To find the biaxial strain in the (0001) plane that brings the density of Hf2CN4 (P-3m1) to 8.30 g/cm³, within a tolerance of 0.02 g/cm³, a sequence of SCAN+rVV10 calculations was run with VASP. It should be kept in mind that the available settings are limited to 0, +1, +2 and +3 %.

At +3 %, the initial calculation yields 8.08 g/cm³. The result so far was too low, and since stretching a crystal usually lowers its density, the next run used +2 %, which gave 8.18 g/cm³. On a linear estimate the target lies at about +0.8 %, and at +1 %, the nearest setting available, one obtains 8.29 g/cm³. This value is within the tolerance of the target, so no further runs were needed, and the search was complete after three runs.